### On the strain along [001] under uniaxial stress required for a given density of AgBiO2 (C2/m)

Calculations with PBEsol, performed in VASP, are used to determine the strain along [001] under uniaxial stress at which AgBiO2 (C2/m) attains a density of 8.019 g/cm³, to within 0.007 g/cm³. The set of settings at which calculations were possible is limited to -1.2, 0, +1.2 and +2.4 %.

A first run is made at 0 %, giving 8.068 g/cm³. At this stage the result is too high. It is known that stretching a crystal usually lowers its density, and the search therefore moves to +2.4 %. This setting gives 7.970 g/cm³.

On a linear estimate from the last two points, the target should be reached at roughly +1.2 %. At +1.2 %, the nearest setting available, the calculation gives 8.023 g/cm³. This lies within the tolerance around the target of 8.019 g/cm³, and the search ends after three runs.